## Search among crystals that contain niobium for a given volume per atom

The aim is to find which of 9 crystals that contain niobium has a volume per atom of 25.4 Å³, within 0.5 Å³. The volume per atom is calculated with PBE in VASP, one candidate at a time. The table lists the known mean atomic mass of every candidate.

```
candidate,structure,mean atomic mass (u)
Nb2SnSe,P1,95.87
SrNb,Pmm2,90.26
NbSnSe4,P-3m1,87.92
Nb3Si2O,I4/mmm,58.48
Nb2O,P6_3/mmc,67.27
NbB3,Cu3Au type,31.33
YNb,zinc blende,90.91
NbTeS4,Cmmm,58.12
NbCrCl,P4/nmm,60.12
```

The choice is guided by earlier results for crystals that contain niobium: where the mean atomic mass is higher, the volume per atom is mostly larger as well. We start with YNb, which gives 31.9 Å³. Since the value exceeds the target, Nb2O follows, with a lower mean atomic mass (67.27 u) and a result of 13.7 Å³. A straight line through the last two results puts the target at a mean atomic mass of about 82.47 u. Of those left, NbSnSe4 comes nearest (87.92 u) and gives 25.4 Å³. The result meets the target of 25.4 Å³ within tolerance, and the search ends with this crystal after three runs.